The question is at which pressure the density of states near the Fermi level of Lu2TlAg (Heusler) reaches 0.71 states/eV per atom, within 0.01 states/eV per atom. I answered it with PBEsol calculations in VASP 6.6.1. I can only run it at 0, 1.5, 3, 4.5 and 6 GPa.

At 0 GPa, the first result is 0.69 states/eV per atom.
My first run sat at the very end of the available settings. Its value came out too low. So the search can only move in one direction. I ran 1.5 GPa next. The result is 0.71 states/eV per atom.
This one is within the tolerance. The search is finished.